## Searching among crystals that contain aluminium for a chosen minimum direct gap

The question here is which of 12 crystals that contain aluminium has a minimum direct gap of 0.9 eV, within 0.1 eV. The minimum direct gap is calculated with TASK in GPAW 26.7.0, one candidate at a time. All structures were first relaxed with PBEsol and then used as they were. For each candidate, the mean atomic mass is known in advance, as listed here.

| candidate | structure | mean atomic mass (u) |
|---|---|---|
| AlIn2As3 | P3m1 | 80.2 |
| Al2CdSe4 | I-4 | 68.9 |
| Al2GaAs2P | P3m1 | 50.8 |
| GaAlP2 | P3m1 | 39.7 |
| AlGa5Sb6 | P3m1 | 92.2 |
| AlInO3 | R3c | 38.0 |
| GaAlN2 | P3m1 | 31.2 |
| GaAlAs2 | P3m1 | 61.6 |
| AlGaO3 | R3m | 28.9 |
| AlCl3 | R-3c | 33.3 |
| GaAl3N4 | Pm | 25.8 |
| GaAlN2 | P-4m2 | 31.2 |

In earlier results for crystals that contain aluminium, the mean atomic mass and the minimum direct gap mostly move in opposite directions, those with a higher mean atomic mass having a smaller minimum direct gap. We follow this trend in choosing.

A first calculation for GaAlAs2 yields a minimum direct gap of 1.8 eV. The result is too high. Following the rule of thumb, we pick AlIn2As3, which has a higher mean atomic mass of 80.2 u, and obtain 1.4 eV. Since the result is too high, we move to AlGa5Sb6, whose mean atomic mass of 92.2 u is higher. Its result is 0.9 eV. The result agrees with 0.9 eV within the tolerance, so this is the crystal that was sought.